## Searching among crystals that contain aluminium for a chosen minimum direct gap

We look for a crystal with a minimum direct gap of 3.317 eV, within 0.100 eV, among 9 crystals that contain aluminium. Each candidate is calculated separately with LDA, using Quantum ESPRESSO 7.5. Earlier calculations provide the mean nearest-neighbour distance for every candidate. These values are collected in the following table.

```
candidate,structure,mean nearest-neighbour distance (Å)
GaAlP2,P3m1,2.340
CaLaAlO4,I4mm,2.027
AlIn2N3,P-3m1,2.181
Al2GaN3,I-4m2,1.890
Al4P3N,P-43m,2.102
InAlN2,P-6m2,2.034
Al3BAs4,R3m,2.295
LaAlO3,R-3c,2.003
Al2InN3,Cmc2_1,1.922
```

Earlier results for crystals that contain aluminium show that those with a larger mean nearest-neighbour distance mostly have a smaller minimum direct gap. This trend guides the choice of the next candidate.

The first calculation, for LaAlO3, yields a minimum direct gap of 3.930 eV. Since the last result is too high, Al4P3N is chosen next for its larger mean nearest-neighbour distance of 2.102 Å. The calculation gives 0.531 eV. Joining the last two results with a straight line points to a mean nearest-neighbour distance of about 2.021 Å. Among those still untried, CaLaAlO4 (2.027 Å) is nearest, and its result is 3.341 eV. This is the crystal the search was looking for, so no further candidates need to be checked.